**Finding the right biaxial strain in the (100) plane for the minimum direct gap of NaLiMg2F6 (Amm2)**

The minimum direct gap of NaLiMg2F6 (Amm2) should come to 7.084 eV, within 0.020 eV. The question is which biaxial strain in the (100) plane achieves this, and PBEsol+D3 calculations in SIESTA settle it. Runs were possible at a fixed set of values, namely -2, -1, 0, +1 and +2 %.

We start at 0 %. The result is 6.855 eV.

Too low, then. One point alone does not reveal the direction, so the next run is at −2 %. It returns 7.076 eV.

That counts as a match for 7.084 eV. The search stops after two runs.